For InSe (I4/mcm), the volume per atom depends on the strain along [001] under uniaxial stress. The aim is to find the setting that gives 29.30 Å³ within a tolerance of 0.01 Å³, and MACE-MPA-0 calculations in MACE 0.3.16 are used for this. Only a limited set of settings is available for the calculations, namely -3, -2, -1 and 0 %.

The first run, at -1 %, gives 29.21 Å³. The next setting is fixed by the observation that stretching a crystal usually gives it more volume. As the present value is too low, the run is made at 0 %. It gives 29.30 Å³. The required value, 29.30 Å³, is reproduced within the tolerance, and the search is concluded.